### Search for the biaxial strain in the (0001) plane that gives Ni3IrSi8 (R-3m) a target volume per atom

At which biaxial strain in the (0001) plane does Ni3IrSi8 (R-3m) have a volume per atom of 14.5 Å³? A deviation of up to 0.1 Å³ is accepted. The search uses PBE calculations run in VASP. Calculations can be performed at -2.4, -1.2, 0, +1.2 and +2.4 % and at no other setting.

The first setting is -1.2 %. It yields 13.8 Å³.

Status: the value is too low. Known relation: stretching a crystal usually gives it more volume. Next setting: 0 %. Result: 14.0 Å³.

By a straight line through the last two points, the target lies near +3.0 %. +2.4 % is the nearest setting available. It yields 14.5 Å³.

The tolerance is met. The search concludes with three runs in total.